We want to find, among 15 crystals that contain strontium, one whose maximum zone-centre phonon frequency without LO shift is 371.8 cm⁻¹ to within 30.0 cm⁻¹. Each candidate is calculated in turn with MACE-MPA-0 in MACE.

We begin from the volume per atom of each candidate, known from earlier calculations and shown in the table below.

| candidate | volume per atom (Å³) |
|---|---|
| Sr3Ru2Br2O5 (I4/mmm) | 17.68 |
| SrLi2Nb2S7 (I4/mmm) | 20.44 |
| Sr2ZrRuO6 (P4/mmm) | 13.78 |
| Sr2HfPbO6 (Fm-3m) | 14.86 |
| SrZr2PbO6 (I-42m) | 14.53 |
| Sr2CaRuO6 (I4/m) | 14.10 |
| SrMgHfTiO6 (Pmmm) | 12.78 |
| K5Sr2Bi3 (I4/mmm) | 44.77 |
| Sr2NbPbO6 (Fm-3m) | 15.77 |
| Sr2RuSnO6 (I4/m) | 13.24 |
| Sr2HfTiO6 (P4/mmm) | 13.28 |
| SrInSn (Pnma) | 31.28 |
| Ba2SrSi6 (C2/m) | 24.85 |
| Sr3Cd2O5 (Immm) | 16.66 |
| BaSrGa2As2 (Pm) | 27.55 |

For crystals that contain strontium, a larger volume per atom mostly goes with a lower maximum zone-centre phonon frequency without LO shift, as earlier results show. We use this to choose among the candidates.

The search opens with SrInSn, whose maximum zone-centre phonon frequency without LO shift is 115.5 cm⁻¹. The value lies below the target, so the next candidate should have a smaller volume per atom. We choose SrLi2Nb2S7 (20.44 Å³) and obtain 411.0 cm⁻¹. From a linear estimate based on the last two candidates, a volume per atom of about 21.88 Å³ should meet the target. The nearest remaining crystal is Ba2SrSi6, with 24.85 Å³, and its result is 355.9 cm⁻¹. It matches the target of 371.8 cm⁻¹, and the search stops with this crystal.